Which of 9 films with (001) faces that contain nitrogen has a density of states near the Fermi level of 0.335 states/eV per atom, within 0.010 states/eV per atom? Candidates are calculated one at a time with PBEsol in the unnamed plane-wave code. Each candidate's mean nearest-neighbour distance, as obtained in earlier calculations, is given here.

| candidate | crystal structure | film | mean nearest-neighbour distance (Å) |
|---|---|---|---|
| Th3Y2N5(001) | – | 13 Å, Y at the surface | 2.3603 |
| Hf3CN2(001) | Immm | 19.3 Å | 2.2271 |
| ZrN(001) | rock salt | 15.9 Å | 2.2429 |
| ThN(001) | rock salt | 7.7 Å | 2.4950 |
| TiN(001) | rock salt | 8.4 Å | 2.0268 |
| LaNiBN(001) | P4/nmm | 14.7 Å | 1.8947 |
| Ta4N5(001) | I4/m | 6.4 Å | 2.0502 |
| ScN(001) | rock salt | 11.2 Å | 2.1843 |
| HfTi4N4(001) | I4/m | 8.4 Å | 2.0380 |

Among films with (001) faces that contain nitrogen, earlier results show that a larger mean nearest-neighbour distance mostly goes with a lower density of states near the Fermi level. This guides the choice of candidates. Run 1: LaNiBN(001), giving 0.520 states/eV per atom. Since the value is too high, the next candidate is Ta4N5(001), whose mean nearest-neighbour distance is larger (2.0502 Å). Result: 0.332 states/eV per atom. This crystal is the match, found after two runs.